Finding a crystal with a target surface energy among films that contain molybdenum

Out of 10 films that contain molybdenum, which has a surface energy of 3.43 J/m², within 0.06 J/m²? I computed candidates one after another with PET-MAD-S 1.6 in UPET 0.3.1. Each candidate's mean nearest-neighbour distance, from earlier calculations:

| candidate | crystal structure | film | mean nearest-neighbour distance (Å) |
|---|---|---|---|
| W2MoSi3Ge3(010) | Cm | 9.3 Å | 2.556 |
| HfMoN2(11-20) | P-6m2 | 4.4 Å | 2.097 |
| HfMoP2(010) | Imm2 | 6.8 Å | 2.480 |
| NbMo5(010) | Cmmm | 8.9 Å | 2.652 |
| NbMoAs2(010) | P2_1/m | 5.2 Å | 2.486 |
| W3Mo(010) | Cmmm | 6.7 Å | 2.681 |
| AlMoSi(0001) | P3_212 | 4.4 Å | 2.539 |
| MoSi3C4(11-20) | P3m1 | 6.2 Å | 1.831 |
| Ta2WMo3(010) | Amm2 | 4.6 Å | 2.597 |
| WMo2(10-10) | CdI2 type | 15.4 Å | 2.637 |

Going by past results for films that contain molybdenum, those with a larger mean nearest-neighbour distance mostly show a higher surface energy, and the candidate is chosen accordingly. First up: MoSi3C4(11-20), giving 2.44 J/m². Fell short. Next, HfMoP2(010), whose mean nearest-neighbour distance is larger at 2.480 Å, gives 2.30 J/m². That went against the rule of thumb: HfMoP2(010) is further from the target, so more than the mean nearest-neighbour distance matters. As the value fell short of the target, W3Mo(010), whose mean nearest-neighbour distance is larger at 2.681 Å, was calculated next and gave 3.39 J/m². That is the one, so no further candidates need to be checked.